Here the task was to find, among 11 silver-doped crystals, a crystal with a change in volume per atom of 6.483 % (tolerance 0.200 %). We worked through them one by one with PET-OMat-S calculations in UPET.

Here is the distance to the site's neighbours for each candidate, as known from earlier calculations.

```
candidate   crystal structure                                                               defect  mean distance to neighbours (Å)
MgF2                 P4_2/mnm  Ag-doped, −2.4% biaxial strain in the (001) plane, cell of 24 atoms                             2.20
MgZn2Cd2O5                R3m                                           Ag-doped, cell of 30 atoms                             2.25
Si3GeO8                    C2                                           Ag-doped, cell of 24 atoms                             1.99
CaSO4                    Cmcm                                           Ag-doped, cell of 48 atoms                             2.61
AlCoCu           half-Heusler                                           Ag-doped, cell of 24 atoms                             2.55
SiO2                 P4_2/mnm                                           Ag-doped, cell of 24 atoms                             2.00
NiCuSi           half-Heusler                                           Ag-doped, cell of 24 atoms                             2.45
Sr2Sc2As2C              P-6m2                                           Ag-doped, cell of 28 atoms                             2.86
Zn3CdSO3                   Pm  Ag-doped, +1.5% biaxial strain in the (001) plane, cell of 32 atoms                             2.39
MgZn2O3                  P3m1                                           Ag-doped, cell of 36 atoms                             2.27
Ti3IrSi4                   Pm                                           Ag-doped, cell of 32 atoms                             2.67
```

The choice was guided by earlier results for silver-doped crystals, where those with a larger distance to the site's neighbours mostly had a smaller change in volume per atom.

The search began with Ag-doped CaSO4, at 1.247 %. With the result below the target, we chose Ag-doped SiO2, which had a smaller distance to the site's neighbours at 2.00 Å, and got 6.386 %. That matched the target of 6.483 %, and the search ended after two runs.